### Finding the share of Te replaced by Se that gives SrTe (rock salt) its wanted density

For SrTe (rock salt), we search for the share of Te replaced by Se that yields a density of 4.773 g/cm³ within 0.020 g/cm³, running PBEsol calculations in VASP. We restrict the runs to 0, 25, 50, 75 and 100 %, and no intermediate settings are computed.

We begin at 75 % and obtain 4.704 g/cm³. This is too low, and a single run does not show which way to go, so a second run follows at 25 %. It gives 4.857 g/cm³. Drawing a straight line through the two latest results puts the target near 52 %. At 50 %, the closest setting on offer, the result is 4.780 g/cm³. This is within the tolerance of the target value, so the search ends.